## Finding a crystal with the right band gap among crystals of space group Cm

Among 12 crystals of space group Cm, we are looking for one with a band gap of 1.2 eV, within 0.1 eV. We compute the band gap for one crystal after another, using PBE in GPAW. The crystal structures were relaxed beforehand with PBEsol, and these calculations start from those structures.

Here is the mean atomic mass of each candidate, known before the search starts.

```
candidate,mean atomic mass (u)
LuY3Si6N8O6,34.1
WMoAs2P2,81.9
Al4In4SbAs3P4,64.9
CdHgS2,94.3
SnSeS,76.6
AlGa2In2P5,55.1
Na2IBrO6,34.9
In7SbAs2P4,85.7
SiGeSnN4,39.4
MgZn2Cd3O6,49.0
InAsP2,62.9
AlGaIn2Se6,80.0
```

Earlier results for crystals of space group Cm show that those with a higher mean atomic mass mostly have a smaller band gap, and we use this to guide the choice.

We start with In7SbAs2P4, and its band gap comes out as 0.0 eV. As the result falls short of the target, Al4In4SbAs3P4, with a lower mean atomic mass of 64.9 u, is calculated next and gives 0.6 eV. Linearly, the last two results point to a mean atomic mass near 44.1 u. The closest candidate still open is SiGeSnN4 at 39.4 u, which gives 1.2 eV. This is the crystal we were looking for, so the search ends here.